# Determination of the pressure that yields a prescribed density in BaSrO2 (P4/mmm)

At which pressure does the density of BaSrO2 (P4/mmm) come to 5.449 g/cm³, within 0.030 g/cm³? This is determined below with PBE in CP2K. The settings considered here are restricted to 0, 3, 6 and 12 GPa.

The search is begun at 6 GPa, where 5.623 g/cm³ is found.

It is known that pressure raises the density. With the current value too high, the calculation was therefore repeated at 3 GPa, which yielded 5.445 g/cm³.

With this value, the target of 5.449 g/cm³ is met within the tolerance, so the search was ended after two runs.